At which strain along [0001] under uniaxial stress does the effective hole mass of W4Se5S3 (P3m1) reach 0.858 mₑ, within 0.006 mₑ? Calculations with rev-vdW-DF2 in VASP answer this. The search is limited to the settings 0, +0.75, +1.5 and +2.25 %, since runs are possible there and nowhere else.

The first setting is +2.25 %, and it gives 0.986 mₑ. The result of the first run, taken at an end of the available settings, is too high. This leaves the settings on one side only. With +1.5 %, the calculation gives 0.946 mₑ.

Drawing a straight line through the last two results puts the target near -0.15 %. The next run is at 0 %, the nearest setting available, and gives 0.862 mₑ. That meets the target within the tolerance, so the search finishes with three runs.